## Which value of the biaxial strain in the (110) plane gives Ba2YNbO6 (Fm-3m) the wanted in-plane stress

This section finds the biaxial strain in the (110) plane that gives Ba2YNbO6 (Fm-3m) an in-plane stress of 3.87 GPa, within 0.40 GPa. All runs used PBEsol as implemented in SIESTA. Only -1.5, -0.75, +0.75 and +1.5 % are available as settings for the runs.

The first run, at -1.5 %, gives -4.51 GPa. The current result is too low. Because more stretching needs more tensile stress, the search moved to +0.75 %, which gave 2.07 GPa. The linear estimate is +1.37 %. The nearest setting we can use is +1.5 %. It gives 3.98 GPa. This meets the target within the tolerance. The search required three runs.